Matching a target distance to the site's neighbours in Si7Sn (P-4m2) by varying the share of Si replaced by Ga

For Si7Sn (P-4m2), the aim is a distance to the site's neighbours of 2.38 Å within 0.01 Å. The share of Si replaced by Ga is varied, and each setting is calculated with MACE-MPA-0 in MACE. The calculations are restricted to the following settings: 0, 3.57, 7.14 and 14.29 %.

Starting at 14.29 %, we obtain 2.46 Å. The starting setting was at one end of the range, and the value it produced is too high. This leaves only settings on one side to try. We therefore continue with 7.14 %, which yields 2.42 Å.

That moved in the right direction, though not far enough. Continuing to 3.57 % gives 2.41 Å. Going further in the same direction, to 0 %, gives 2.38 Å. This lies within the tolerance, which completes the search.